The minimum direct gap of WMoS4 (Pmma) as a function of the pressure

Using the unnamed code with r2SCAN+rVV10, we search for the pressure at which the minimum direct gap of WMoS4 (Pmma) equals 1.558 eV to within 0.006 eV. Calculations can be run only at the settings 0, 1, 2, 3 and 4 GPa.

The first run, at 1 GPa, gives 1.650 eV. The value is above the target. With only one run we cannot yet tell the direction, so we try 3 GPa next, which gives 1.586 eV.

A straight line through the last two runs reaches the target at about 3.9 GPa. The nearest setting available is 4 GPa, which gives 1.560 eV. With this, the target of 1.558 eV is met within the tolerance, and we stop.